We search for the biaxial strain in the (001) plane at which the volume per atom of Si5Sn (I-4m2) reaches 22.3 Å³ within 0.1 Å³, using LAK calculations in VASP. The available settings are limited to -3, -1.5, 0, +1.5 and +3 %.

We start at 0 % and obtain 22.8 Å³. We know that stretching a crystal usually gives it more volume. As the present value is too high, the search continues with -1.5 % and obtains 22.3 Å³. The result meets the target of 22.3 Å³ within the tolerance, so the search stops after two runs.